The task is to find the pressure at which SiGeSn2 (P-4m2) has a volume per atom of 26.8 Å³. A deviation of 0.1 Å³ is allowed. Each run is a calculation with PET-MAD-S 1.6, done in UPET. The runs can be done at 0, 1.5, 3, 4.5 and 6 GPa. No other settings are possible.

Start with 6 GPa. The calculation returns 25.7 Å³.
The value so far is too low. We know that pressure lowers the volume per atom. So the next setting is 3 GPa, on the side this points to. It gives 26.8 Å³.
This value is close enough to the target of 26.8 Å³. The search stops here.